## Setting the mean nearest-neighbour distance of SiGe7 (P3m1) by strain along [11-20] under uniaxial stress

Objective: find the strain along [11-20] under uniaxial stress at which the mean nearest-neighbour distance of SiGe7 (P3m1) reaches 2.4290 Å, within 0.0007 Å. Method: PET-OMAD-S calculations in UPET. The accessible settings are limited to -2.25, -1.5, -0.75 and 0 %.

The search starts at 0 %, which gives 2.4333 Å. Value so far: too high. Known behaviour: stretching a crystal usually moves its atoms apart. Next setting: -1.5 %, result 2.4238 Å. By a linear estimate, the target lies at about -0.68 %. Running at the nearest available setting, -0.75 %, gives 2.4287 Å. This is within tolerance of the target, and the search ends.

The following table records each run described above, in the order performed.

| strain (%) | mean nearest-neighbour distance (Å) |
|---|---|
| 0 | 2.4333 |
| -1.5 | 2.4238 |
| -0.75 | 2.4287 |